To find the share of P replaced by As that gives ZnSiP2 (I-42d) a band gap of 2.051 eV (within 0.020 eV), I ran VASP with G0W0@HSE06 at several settings. Before these runs, the structures were relaxed with a different method, PBEsol. We can only run it at 0, 25, 50, 75 and 100 %.

The first run, at 75 %, gave 1.892 eV.

That is too low. One run doesn't tell which way to go, so I ran a second one at 25 %. It gave 2.045 eV.

This lies within the tolerance of the target. The search took two runs.